At which strain along the line at right angles to a shortest lattice vector under uniaxial stress does WS2 (single layer) have a band gap of 1.813 eV? A deviation of up to 0.010 eV is accepted. The search uses PBE calculations run in SIESTA 5.4.2. No runs can be made at settings other than 0, +0.8, +1.6 and +3.2 %.

A first run at 0 % gives 1.847 eV. Run 1 used the outermost setting. The value was above the target. Settings past this end do not exist. The search therefore continues inward with +1.6 %. This run gives 1.728 eV. A linear estimate from the last two runs gives about +0.46 %. The closest setting available is +0.8 %. The run there gives 1.806 eV. This value is within the tolerance around the target of 1.813 eV. The search is complete after three runs.